In this exercise, we look for the share of Ni replaced by Pd at which Ni (fcc) has a lattice parameter a of 3.6345 Å, to within 0.0200 Å. The calculations use MEAM in LAMMPS. The settings you can choose from are 0, 25, 50, 75 and 100 %, and nothing in between can be run.

Starting at 75 %, we obtain 3.8248 Å. That is too high. One run does not show which way to go, so the second run is at 100 %. It gives 3.8891 Å. From a straight line through the last two points, the target should lie near 1 %. The closest setting we can use is 0 %, and there the result is 3.5214 Å. A linear estimate based on the last two runs points to about 31 %. We take the nearest available setting, 25 %, which gives 3.6447 Å. We are within the tolerance now, so the search stops here after four runs.